The question is which of 13 films with (100) faces that contain oxygen has an ionisation energy of 4.52 eV, within 0.20 eV. We calculate the ionisation energy one candidate at a time, with r2SCAN in VASP. The geometry of each crystal comes from an earlier relaxation with PBEsol.

Before choosing, we list the band gap of each candidate, which earlier calculations have already provided.

\begin{tabular}{lrrr}
\hline
candidate & crystal structure & film & band gap (eV) \\
\hline
Mg4ZnO5(100) & – & 13 Å, Mg at the surface & 0.522 \\
NbAlO4(100) & C2/m & 5.8 Å & 4.156 \\
SrZrO3(100) & Pnma & 11.6 Å & 4.138 \\
Y2TeO2(100) & I4/mmm & 7.8 Å & 1.123 \\
Li2CdSiO4(100) & C2/m & 14.4 Å & 2.296 \\
Ca2SnO4(100) & Pbam & 8.6 Å & 2.118 \\
Y3P3Se2O10(100) & – & 10 Å, Se at the surface & 2.266 \\
Hf3S2O4(100) & – & 8 Å, S at the surface & 1.933 \\
HfSiO4(100) & P4/nbm & 7.5 Å & 4.535 \\
GaNO4(100) & I-4 & 9.1 Å & 3.520 \\
Y3P3S2O10(100) & – & 10 Å, S at the surface & 3.277 \\
MgGeO3(100) & C2/m & 12.4 Å & 3.576 \\
SiGeN2O(100) & P2\_1 & 9.6 Å & 3.459 \\
\hline
\end{tabular}

In earlier results for films with (100) faces that contain oxygen, the band gap and the ionisation energy mostly rise together: a larger band gap tends to come with a higher ionisation energy. This informs which candidate we take.

We start with SrZrO3(100), which gives 6.13 eV. We are above the target, so we move to a smaller band gap and take Y3P3S2O10(100) (3.277 eV). The result is 5.73 eV. The straight line through the two most recent results meets the target at a band gap near 0.672 eV. So Mg4ZnO5(100) is next, at 0.522 eV, and it gives 4.39 eV. So this is the crystal in question, and no further candidates need to be checked.